### Picking out one of the crystals of three elements by its band gap

Among 12 crystals of three elements, I'm looking for one whose band gap comes to 3.9 eV, within 0.2 eV. Method: G0W0@PBE in VASP, one candidate per run. The crystal structures were relaxed with PBEsol beforehand. Each candidate's mean atomic mass is already available. The list:

| candidate | mean atomic mass (u) |
|---|---|
| Sc2AlN3 (I-4m2) | 26.5 |
| TiSi2O6 (C2) | 22.2 |
| MoTeO6 (P4mm) | 39.9 |
| TiSnO4 (I-4m2) | 38.4 |
| Al2GaP3 (Cc) | 36.1 |
| KZnAs (P-6m2) | 59.8 |
| HfTiO4 (I4_1md) | 48.4 |
| NaCoO2 (R-3m) | 28.5 |
| InBN2 (I-42d) | 38.4 |
| In4AsP3 (Amm2) | 78.4 |
| Ca3PCl3 (Pm-3m) | 36.8 |
| ZrGeO4 (P4/nbm) | 38.0 |

The choice leans on earlier results for crystals of three elements, where a higher mean atomic mass has mostly meant a smaller band gap. ZrGeO4 goes first and comes out at 5.2 eV. Too high. Going to a higher mean atomic mass, I picked HfTiO4 (48.4 u), which gives 3.9 eV. That is the one. Finished after two runs.